Setting the biaxial strain in the (0001) plane to get the target density for CuAu3Sn4 (P-3m1)

To see where the density of CuAu3Sn4 (P-3m1) comes to 10.49 g/cm³ within 0.03 g/cm³, I varied the biaxial strain in the (0001) plane and calculated each case with AM05 in SIESTA 5.4.2. I can't choose the setting freely. The runs can be done at -2, -1, 0, +1 and +2 % and at no other values.

My first run, at 0 %, gave 10.81 g/cm³. The last result was too high, and since stretching a crystal usually lowers its density, +1 % was the sensible next setting. That run gave 10.66 g/cm³.

The last two runs, joined by a straight line, point to about +2.1 %. I went with +2 %, the closest I could do, which gave 10.51 g/cm³. That falls within the tolerance, so I did not need further runs. It took three runs in all.

Listed in the order I made them, these are all the runs mentioned above.

| strain (%) | density (g/cm³) |
|---|---|
| 0 | 10.81 |
| 1 | 10.66 |
| 2 | 10.51 |